Our task is to find the strain along [100] under uniaxial stress that brings the band gap of Sc2InN3 (Immm) to 1.030 eV, within 0.010 eV. Each trial is a calculation with PBE, run in FLEUR. The available settings are limited to -3.6, -2.4, -1.2 and 0 %. Other settings cannot be computed.

The first run, at 0 %, gives 1.155 eV. The first setting tried was the outermost one available. The value it produced was too high. Only one direction is left open. The next run uses -1.2 % and returns 1.125 eV. We moved in the right direction, but not far enough. So we continue to -3.6 %, which gives 0.934 eV. A linear estimate from the last two runs puts the target at about -2.4 %. The closest setting we can use is -2.4 %, and it gives 1.035 eV. This meets the target of 1.030 eV within the tolerance. The search took four runs.